Goal: find the biaxial strain in its plane at which GeBi2Te4 (single layer) has a mean nearest-neighbour distance of 3.029 Å (±0.001 Å). All runs used MACE-MPA-0 in MACE 0.3.16. Runs are only available at -1.6, -0.8, 0, +0.8 and +1.6 %.

Starting at 0 %: 3.036 Å. Since stretching a crystal usually moves its atoms apart and the value so far is too high, −0.8 % is the next setting to try. It gives 3.030 Å. Close enough to 3.029 Å, so that ends the search after two runs.